Which of 13 crystals that contain lead has a bulk modulus of 167.7 GPa, within 5.0 GPa? We calculate the bulk modulus one candidate at a time with SevenNet-l3i5 in SevenNet. Earlier calculations give the volume per atom of each candidate. They are listed below.

```
candidate                  volume per atom (Å³)
Sr3Cu2PbO6 (P-1)                           15.0
FePb2 (I4/mcm)                             22.3
Pt4PbBi2Sb (Pmm2)                          23.0
HfPbO3 (cubic perovskite)                  14.4
Ba2TiPbO6 (Fm-3m)                          14.7
BaPbO3 (cubic perovskite)                  16.5
Ge7Pb (Pmm2)                               25.9
MnAlPb (P4/nmm)                            18.4
TaRuPb2O6 (Fm-3m)                          13.2
ScNbPb2O6 (Amm2)                           14.4
SnPb2TeSe2 (P-3m1)                         30.9
SnPbSO2 (P4/mmm)                           17.4
Pb2SeS (P4/mmm)                            28.6
```

We use a trend from earlier results for crystals that contain lead: where the volume per atom is larger, the bulk modulus is mostly lower.

We start with BaPbO3, which gives 102.8 GPa. Below target. TaRuPb2O6 has a smaller volume per atom, 13.2 Å³, and gives 177.2 GPa. This is too high, so we pick a crystal with a larger volume per atom: HfPbO3, at 14.4 Å³. It gives 165.5 GPa. This is the crystal we wanted. We stop here.